Here's the question. We have 9 crystals of space group P-3m1 that contain oxygen. Which one has a minimum direct gap of 2.537 eV, within 0.080 eV? We calculate the minimum direct gap with r2SCAN+rVV10 in the unnamed code, one candidate at a time. We already know the formation energy of each candidate from earlier calculations. Here they are.

| candidate | formation energy (eV/atom) |
|---|---|
| Hf3SnPb2O9 | −2.717 |
| Sr3Nb2ZnO9 | −3.063 |
| ZrHf2Pb3O9 | −2.763 |
| Ti3SnPb2O9 | −2.534 |
| Sr3MgNb2O9 | −3.271 |
| Zr3SnPb2O9 | −2.654 |
| AlGaCu2O4 | −1.932 |
| AlInCu2O4 | −1.735 |
| Ga2Ge2O5 | −1.268 |

For crystals of space group P-3m1 that contain oxygen, a higher formation energy mostly goes with a smaller minimum direct gap. That is what earlier results show. So it guides our choice.

The first run is Ti3SnPb2O9, and it gives 1.609 eV.

Below target. Next is Sr3Nb2ZnO9, whose formation energy is lower, at −3.063 eV/atom. We get 3.548 eV.

From the last two points, a straight line gives a formation energy of roughly −2.787 eV/atom. ZrHf2Pb3O9 is closest among the rest, at −2.763 eV/atom. We get 2.872 eV.

The straight line through the last two results hits the target near −2.614 eV/atom in formation energy. Of the crystals left, Zr3SnPb2O9 is nearest, with −2.654 eV/atom. It comes out at 2.579 eV.

So this is the crystal we were looking for.